I want the strain along [001] under uniaxial stress that brings the maximum zone-centre phonon frequency without LO shift of W2MoSi6 (C222) to 430 cm⁻¹, within 1 cm⁻¹, and I find it through MACE-MPA-0 calculations in MACE. The available settings are -1.5, -1, -0.5 and 0 %. I cannot run the calculation at any other value.

The first run, at -0.5 %, gives 438 cm⁻¹.

That is too high, and one run does not tell me which way to go, so I make a second run at 0 %. It gives 430 cm⁻¹. That is within the tolerance, so the search stops here.